Among 11 crystals with the Heusler structure, one with a Drude plasma energy of 8.437 eV, within 0.100 eV, was sought. The Drude plasma energy was calculated for one candidate at a time with GPAW at the PBEsol level.

For each candidate, the Fermi velocity was determined in earlier calculations. These values are listed in the following table.

| candidate | mean Fermi velocity (×10⁵ m/s) |
|---|---|
| Al2CuIr | 8.146 |
| Li2MgTl | 10.127 |
| TiNbMo2 | 5.125 |
| Li2MgIn | 10.116 |
| TiNbSi2 | 3.405 |
| AlCu2Ag | 12.526 |
| LiAg2Ge | 10.524 |
| LiIn2Ru | 6.479 |
| LiIn2Ir | 8.999 |
| Ca2LiAl | 3.509 |
| LiAg2Sn | 12.165 |

In earlier results for crystals with the Heusler structure, candidates with a higher Fermi velocity mostly showed a higher Drude plasma energy as well. The search is directed accordingly.

The first candidate was LiIn2Ru, for which a Drude plasma energy of 6.016 eV was obtained.

Since the last result was too low, a candidate with a higher Fermi velocity was taken. For LiAg2Sn (12.165 ×10⁵ m/s), 7.106 eV was obtained.

A result below the target was obtained, so AlCu2Ag was selected, having a higher Fermi velocity of 12.526 ×10⁵ m/s. The calculation gave 9.122 eV.

The search was ended without a match. From the results obtained so far and the rule by which the search was guided, the Fermi velocity of the wanted crystal is expected to lie between 12.165 ×10⁵ m/s and 12.526 ×10⁵ m/s, but none of the untried candidates falls in that interval. The closest result was obtained for AlCu2Ag, with 9.122 eV.